Goal: find the biaxial strain in the (0001) plane at which the volume per atom of BaNaVF6 (P312) reaches 16.062 Å³, within 0.010 Å³. Calculations with PBEsol in VASP. The available settings are -1, -0.5, 0, +0.5 and +1 %, and no others can be run.

The first calculation, at 0 %, returns 16.177 Å³. Current result: too high. Because stretching a crystal usually gives it more volume, -1 % is the setting to try next. The run gives 16.056 Å³.

That meets the target of 16.062 Å³ within tolerance. Search closed after two runs. An interpolation puts exactly 16.062 Å³ at roughly -0.950 %.